## Locating the shear strain between [110] and [001] at which Si5Ge6Sn (P-4m2) attains a target band gap

For Si5Ge6Sn (P-4m2), we seek the shear strain between [110] and [001] that yields a band gap of 0.24 eV to within 0.02 eV, by means of PBE calculations in Quantum ESPRESSO. Runs are available exclusively at 0, +1.12, +2.25 and +3.38 %, and no intermediate settings were examined.

Starting at 0 %, we obtain 0.33 eV. With the extreme setting yielding an excessive value in the first run, the remaining candidates all lie on a single side. The subsequent calculation at +2.25 % returns 0.27 eV. A straight line through the last two runs reaches the target at approximately +3.4 %. The nearest available setting, +3.38 %, gives 0.18 eV. Although the results for the adjacent settings +2.25 % and +3.38 % enclose the target of 0.24 eV, neither is sufficiently close. The search therefore ends without a match, the best result being 0.27 eV for +2.25 %. Interpolating linearly gives an estimate of roughly +2.6 %.